### Searching crystals that contain aluminium for a chosen shear modulus

The goal is a crystal with a shear modulus of 116 GPa, within 4 GPa, from a pool of 12 crystals that contain aluminium. Calculations with PET-OMAD-S, run in UPET, check the candidates one by one.

The table shows the mean nearest-neighbour distance for every candidate, taken from earlier calculations.

| candidate | structure | mean nearest-neighbour distance (Å) |
|---|---|---|
| AlN | R3m | 1.89 |
| YSc3AlN5 | Cm | 2.16 |
| BaAlGeH | P3m1 | 2.15 |
| Al2CdAg5 | Pmm2 | 2.81 |
| MgAl3InCdS8 | R3m | 2.44 |
| Zr2AlRh4Pb | R-3m | 2.64 |
| Al2Ga3Sb4As | Imm2 | 2.60 |
| Al4Ag3 | I4/mmm | 2.80 |
| AlIn3N4 | Pm-3m | 2.27 |
| Al2AsP | P2_1/m | 2.37 |
| AlGaBiAs | R3m | 2.54 |
| Al7Cu3Ir2Ru2 | P4mm | 2.55 |

Among crystals that contain aluminium, a larger mean nearest-neighbour distance has mostly gone with a lower shear modulus in earlier results, and the search uses this to pick candidates.

Calculated first, AlGaBiAs yields a shear modulus of 23 GPa. The result lies below the target. We move to a crystal with a smaller mean nearest-neighbour distance, AlN (1.89 Å), and get 116 GPa. That is close enough to the target to end the search, after two runs, with this crystal.